**Selection from crystals of two elements by minimum direct gap**

Which of 10 crystals of two elements has a minimum direct gap of 4.182 eV, within 0.100 eV, is examined here with GLLB-SC in GPAW, the minimum direct gap being calculated for one candidate at a time. The geometries used here had been obtained beforehand by relaxation with PBEsol.

Known values of the mean atomic mass for the candidates are collected in the following table.

| candidate | mean atomic mass (u) |
|---|---|
| BAs (zinc blende) | 42.87 |
| CsO (Immm) | 74.45 |
| SiGe (wurtzite) | 50.36 |
| CaH2 (Pnma) | 14.03 |
| SnO2 (Pbcn) | 50.24 |
| GeC (zinc blende) | 42.32 |
| K3As (Fm-3m) | 48.05 |
| ZrSe2 (P2_1/c) | 83.06 |
| K3As (P6_3/mmc) | 48.05 |
| Pb2O3 (Cmcm) | 92.48 |

For crystals of two elements, it is known from earlier results that the minimum direct gap is mostly smaller where the mean atomic mass is higher. This relation served as a guide in the search. A value of 2.921 eV is found for the first candidate, K3As (Fm-3m). The value is too low, and GeC, having a lower mean atomic mass of 42.32 u, is therefore examined. It gives 4.113 eV. This crystal is therefore the one that was sought, and the search was concluded after two runs.